**Finding the share of In replaced by B that gives InN (wurtzite) a chosen mean nearest-neighbour distance**

For InN (wurtzite), the question is which share of In replaced by B brings the mean nearest-neighbour distance to 1.79 Å, within 0.03 Å. Runs with PBEsol in VASP settle it. Calculations are available only at the following settings: 0, 33.3, 66.7, 83.3 and 100 %.

The search starts at 66.7 %, where the calculation gives 1.69 Å. That lies below the target, but from one point we cannot yet tell the direction. A second run at 83.3 % gives 1.62 Å. A straight line through the last two points meets the target at about 43 %. The nearest available setting, 33.3 %, yields 1.78 Å. That is within the tolerance. The answer is 33.3 %, with a value of 1.78 Å, found after three runs.